**A search among crystals of three elements for a chosen minimum direct gap**

The task is to find, among 11 crystals of three elements, one with a minimum direct gap of 2.4 eV, within 0.1 eV. Candidates are calculated one after another with PBE in PySCF. The atomic positions and cell shapes had already been relaxed with PBEsol, not with the method used for these calculations. The mean atomic mass of each candidate is already known and is listed below.

```
candidate           mean atomic mass (u)
Y2GaN3 (P3m1)                         48
BaPbS2 (R-3m)                        102
PbZrO3 (Amm2)                         69
ZrTiO4 (P-4m2)                        34
Sr3ReH7 (P6_3/mmc)                    41
ScTaO4 (Cmmm)                         48
InB3N4 (P-43m)                        25
HfSnO4 (P-4m2)                        60
CdHgS2 (R3m)                          94
Pb2SeS (Pmn2_1)                      131
ZnCdTe2 (P-4m2)                      108
```

We can use a trend from earlier results for crystals of three elements: those with a higher mean atomic mass mostly show a smaller minimum direct gap.

Starting with Y2GaN3, we obtain 1.0 eV. Because the last result is too low, the next choice is InB3N4, a crystal with a lower mean atomic mass (25 u). It gives 3.5 eV. From a straight line through the two most recent results, the target corresponds to a mean atomic mass of about 35 u. The closest remaining crystal is ZrTiO4 (34 u), with a result of 2.4 eV. This crystal meets the target within the tolerance, and no further candidates need to be checked.